The question is which of 14 crystals of space group P-4m2 has a minimum direct gap of 3.081 eV, within 0.080 eV. The minimum direct gap is calculated with PBEsol in the unnamed code, one candidate at a time. Earlier calculations give the formation energy for each candidate, as shown below.

```json
[
  {"candidate": "TaAlO4", "formation energy (eV/atom)": -2.8032},
  {"candidate": "Mg3CdTe4", "formation energy (eV/atom)": -0.7129},
  {"candidate": "Cd2TeSe", "formation energy (eV/atom)": -0.4617},
  {"candidate": "AlGaIn2P4", "formation energy (eV/atom)": -0.3329},
  {"candidate": "Ca2CdSe2F2", "formation energy (eV/atom)": -2.4003},
  {"candidate": "Zr4Hf2Ni3Pt3Ge6", "formation energy (eV/atom)": -0.9025},
  {"candidate": "Al3CuP2S2", "formation energy (eV/atom)": -0.6959},
  {"candidate": "Ba2CdSe2F2", "formation energy (eV/atom)": -2.4384},
  {"candidate": "Sr2CdSe2F2", "formation energy (eV/atom)": -2.4402},
  {"candidate": "La2I2NCl", "formation energy (eV/atom)": -1.4193},
  {"candidate": "NbInO4", "formation energy (eV/atom)": -2.2028},
  {"candidate": "CdPbTe2", "formation energy (eV/atom)": -0.2015},
  {"candidate": "LiAl3As2Se2", "formation energy (eV/atom)": -0.7335},
  {"candidate": "MgZnTe2", "formation energy (eV/atom)": -0.5923}
]
```

Earlier results for crystals of space group P-4m2 show that those with a higher formation energy mostly have a smaller minimum direct gap, and this trend guided the choice.

1. The search begins with Ba2CdSe2F2, which gives 1.894 eV.
2. Since the value falls short of the target, the next candidate is TaAlO4, whose formation energy is lower at -2.8032 eV/atom. Its result is 3.063 eV.

Its result meets the target of 3.081 eV within the tolerance, which identifies it as the crystal sought.